The density of MnGaCo2 (Heusler) depends on the pressure. We look for the pressure at which it equals 9.469 g/cm³, within 0.020 g/cm³. All runs use PBEsol in VASP 6.6.1. The allowed settings are 0, 4, 8 and 12 GPa, and no others.

We begin at 4 GPa. The result is 9.173 g/cm³.

We have a value that is too low. It is known that pressure raises the density. That points the search toward 12 GPa. With 12 GPa we obtain 9.464 g/cm³.

The value matches the target within the tolerance. The search is complete after two runs.